Among 12 crystals that contain silicon, we seek one with a band gap of 4.349 eV within 0.200 eV. The calculations use HSE06@PBE as implemented in GPAW, one candidate at a time. All structures had been relaxed with PBE before these calculations. For guidance, the known mean atomic mass of each candidate appears below.

| candidate | mean atomic mass (u) |
|---|---|
| BaSr2MgSi2O8 (P-3m1) | 37 |
| SiGeO4 (P321) | 27 |
| HfSiGe2N4O2 (P1) | 44 |
| Si2GeSnO8 (P3) | 31 |
| Si4GePbN8 (R3m) | 36 |
| Si3GePb4C8 (I-4m2) | 68 |
| RuSi (zinc blende) | 65 |
| CdSiO3 (R32) | 38 |
| ZrSiO4 (P6_3mc) | 31 |
| SiO2 (Cc) | 20 |
| Si3GeC4 (P-43m) | 26 |
| ZrSiGeO6 (P2) | 32 |

The choice of candidates follows a trend in earlier results for crystals that contain silicon. There, a higher mean atomic mass mostly comes with a smaller band gap.

We compute ZrSiGeO6 first and obtain 6.180 eV.

This exceeds the target. The next candidate has a higher mean atomic mass. We choose HfSiGe2N4O2, with 44 u, which yields 4.264 eV.

The target, 4.349 eV, is thus met by this crystal. In total the search took two runs.